Calculations (rigid-ion Morse, LAMMPS) are used to find at which strain along [100] under uniaxial stress the maximum zone-centre phonon frequency without LO shift of MgZnO2 (Pmc2_1) equals 636.94 cm⁻¹, to within 0.40 cm⁻¹. Only the settings -1.6, -0.8, 0, +0.8 and +1.6 % are available for calculation.

The search begins at -1.6 %, which gives 645.96 cm⁻¹. The first run was made at an end of the available range and gave a value that was too high, so only settings on one side remain. 0 % was run next and gave 641.30 cm⁻¹. A straight line through the last two runs reaches the target at about +1.50 %. The nearest available setting, +1.6 %, gives 637.17 cm⁻¹. This falls within the tolerance, so no further settings were tried.

All runs described above are listed below in the order in which they were carried out.

```
strain (%)  max. phonon at Γ, no LO shift (cm⁻¹)
-1.6                                      645.96
0                                         641.30
1.6                                       637.17
```